Which of 13 crystals of space group C2 has a band gap of 4.3 eV, within 0.2 eV? We calculate the band gap with MS2 in VASP 6.6.1, one candidate at a time. Before these calculations, the structures had been relaxed with PBEsol. Known in advance: the mean atomic mass of each candidate. Here it is:

```
candidate    mean atomic mass (u)
In4AgAuSn4                 123.90
Ge2CO6                      28.14
Si3CO8                      18.69
TiMoN2                      42.96
SiGePb                     102.64
TiSiO4                      23.32
Si3SnO8                     27.58
Ta2NbSi3Ge3                 84.11
SnSiO4                      35.13
TiSi2O6                     22.23
LuYSi2O7                    39.28
TiC2O6                      18.65
Si3Ge3N8                    29.59
```

Earlier results for crystals of space group C2 give a useful rule. A higher mean atomic mass mostly comes with a smaller band gap. So the mean atomic mass guides the choice.

For Si3CO8, the first candidate, the band gap is 6.4 eV. Since the result is too high, we choose a crystal with a higher mean atomic mass. This is TiMoN2, at 42.96 u. Its result is 0.0 eV. A straight line through the last two results reaches the target at a mean atomic mass near 26.65 u. The closest candidate still left is Si3SnO8 (27.58 u), which gives 3.9 eV. Below the target. Next candidate: TiSi2O6, with a lower mean atomic mass of 22.23 u. Result: 4.7 eV. Above the target. Next candidate: TiSiO4, with a higher mean atomic mass of 23.32 u. Result: 4.3 eV. That matches the target. The search stops here.